Solving for biaxial strain in the (0001) plane: the mean nearest-neighbour distance of ZnCd3Se4 (P3m1)

For ZnCd3Se4 (P3m1), we search for the biaxial strain in the (0001) plane at which the mean nearest-neighbour distance equals 2.544 Å within 0.001 Å. All runs use PBEsol in Quantum ESPRESSO. Only -2.25, -1.5, -0.75 and 0 % are available as settings for the runs.

We begin with 0 %. The result is 2.562 Å. The current result is too high. We use the fact that stretching a crystal usually moves its atoms apart and choose -0.75 % as the next setting. This run gives 2.556 Å.

A straight line through the last two runs reaches the target at about -2.25 %. The nearest available setting, -2.25 %, gives 2.544 Å. This matches the target 2.544 Å within the tolerance, so no further run is needed. The search uses three runs.